The aim is to find the share of Si replaced by Ge at which VW2Si6 (C2/m) has a density of 8.2 g/cm³, within 0.1 g/cm³. The runs were made with r2SCAN in the unnamed plane-wave code. Only the settings 0, 33.3, 50, 83.3 and 100 % are available for runs.

A first run is made at 33.3 %. It gives 9.1 g/cm³. The value is too high, but one run alone does not show the direction. A run at 50 % follows and gives 9.5 g/cm³.

That step was in the wrong direction. The next run is at 0 %, on the opposite side, and yields 8.2 g/cm³. This meets the target of 8.2 g/cm³ within the tolerance, and no further runs are needed.

Below, the same runs are summarized in a single table, ordered as they were carried out.

```
share replaced (%)  density (g/cm³)
33.3                            9.1
50                              9.5
0                               8.2
```